## Finding the biaxial strain in the (0001) plane that gives LiNbO3 (R-3c) a chosen in-plane stress

Our goal: tune the biaxial strain in the (0001) plane until the in-plane stress of LiNbO3 (R-3c) comes to 7.052 GPa, to within 0.800 GPa. Each run is a rev-vdW-DF2 calculation done in CP2K 2026.2. The list of possible settings is short: -3, -1.5, +1.5 and +3 %. Nothing outside that list can be run.

First we try -1.5 %. The result is -4.236 GPa.

The value so far is too low. We know that more stretching needs more tensile stress, so the next setting should be on the side this points to. That is +3 %, and it gives 7.406 GPa. Close enough, so no further runs are needed.